Reaching a target mean nearest-neighbour distance in BaSe (rock salt) by adjusting the strain along [111] under uniaxial stress

This section asks what strain along [111] under uniaxial stress brings the mean nearest-neighbour distance of BaSe (rock salt) to 3.2714 Å. A tolerance of 0.0005 Å applies, and the calculations use PBEsol in VASP 6.6.1. The accessible settings are limited to -3, -2, -1 and 0 %.

The search begins at -3 %, which yields 3.2651 Å. The value so far is too low. It is known that stretching a crystal usually moves its atoms apart. The next run therefore uses -1 %, which gives 3.2714 Å. This result is within the tolerance. No further run is needed.